Finding the strain along [1-100] under uniaxial stress that gives BaTiO3 (P6_3/mmc) a wanted transverse strain

Using PET-MAD-S 1.6 in UPET 0.3.1, we calculate the transverse strain of BaTiO3 (P6_3/mmc) at several values of the strain along [1-100] under uniaxial stress until it reaches −0.42 %, within 0.05 %. Here the available settings are -2, -1, +1 and +2 %, and results exist for no others.

The search opens with a run at −2 %, which gives 0.49 %. We know that a crystal that is stretched in one direction usually shrinks across it. With the value so far too high, this tells us to continue with +1 %, and that run yields −0.23 %. Drawing a straight line through the last two results, we expect the target near +1.8 %. We therefore run at +2 %, the closest available setting, and obtain −0.45 %. The result agrees with −0.42 % to within the tolerance, and no further runs are needed.